The electron affinity of films with (110) faces and the search for a set value

Among 9 films with (110) faces, we look for an electron affinity of 3.5 eV. A deviation of up to 0.1 eV is accepted. Candidates are calculated one by one with HSE06, using VASP 6.6.1. The crystal structures were relaxed beforehand with LDA.

The table lists the band gap for each candidate. These values come from earlier calculations.

```
candidate         crystal structure                     film  band gap (eV)
GaSb(110)               zinc blende                   10.7 Å           1.03
ScInN2(110)                  P4/mmm                    9.0 Å           1.09
Zn2Ge2BiAs3(110)                  –   8 Å, Bi at the surface           0.62
GaAs(110)                      Pa-3                   12.2 Å           0.76
ZnTe(110)               zinc blende                    6.4 Å           2.13
In3Sb2As(110)                     –  14 Å, As at the surface           1.08
AlSb(110)               zinc blende                   15.2 Å           1.14
InAlN2(110)                   I-42d                    4.9 Å           1.87
CdTe(110)               zinc blende                    4.5 Å           2.80
```

For films with (110) faces, a larger band gap mostly means a smaller electron affinity. We use this to choose the next candidate.

The first candidate is AlSb(110). Its electron affinity comes out at 4.1 eV.

Above the target. Next candidate: ZnTe(110), with a larger band gap of 2.13 eV. Result: 3.5 eV.

So the search ends with this crystal, close enough to 3.5 eV.